Log: screening crystals that contain phosphorus by density

I am searching 10 crystals that contain phosphorus for a density of 4.13 g/cm³, within 0.08 g/cm³, calculating one candidate at a time with r2SCAN in the unnamed code.

The table below gives the mean atomic mass of each candidate, which I already had.

| candidate | structure | mean atomic mass (u) |
|---|---|---|
| Al5In2Sb3AsP3 | Cm | 64 |
| Al2GaP3 | Cmc2_1 | 36 |
| Al3InP4 | Amm2 | 40 |
| Ga2AsP | Cm | 61 |
| TiP2 | P6/mmm | 37 |
| Al3SbAsP | Imm2 | 51 |
| In2AsP | Cm | 84 |
| In8As4P3N | R3m | 83 |
| Al2AsP | Cm | 40 |
| CsTi2PC | P4mm | 54 |

Previous results for crystals that contain phosphorus link a higher mean atomic mass with a higher density in most cases, and I choose the next candidate with that in mind.

Candidate 1 is In2AsP. Result: 5.14 g/cm³.

The result is above the target, so I picked Al5In2Sb3AsP3, with a lower mean atomic mass of 64 u. Result: 4.14 g/cm³.

Good enough: this crystal meets the target, and it took two runs.